We search for the biaxial strain in the (001) plane that brings the maximum atomic spin moment of Y4Ti2MnCuO12 (P-1) to 3.550 μB ± 0.008 μB. All runs use PBE in GPAW. Only the settings -4.5, -3, -1.5 and 0 % can be used.

The search begins at 0 %, which gives 3.576 μB. The first run used a setting at one end of the range. Its result was too high. Only settings on one side remain, so the next run uses −3 %. It gives 3.501 μB. A linear estimate from the last two runs puts the target near −1.0 %. We run at −1.5 %, the closest setting, and get 3.534 μB. No available setting meets the target. The results for the neighbouring settings −1.5 % and 0 % bracket 3.550 μB, but both lie outside the tolerance. −1.5 % comes closest, at 3.534 μB. Between the two, a straight line gives about −0.9 %.

The full list of runs is given below, in run order.

<table>
<tr><th>strain (%)</th><th>max. spin moment of an atom (μB)</th></tr>
<tr><td>0</td><td>3.576</td></tr>
<tr><td>−3</td><td>3.501</td></tr>
<tr><td>−1.5</td><td>3.534</td></tr>
</table>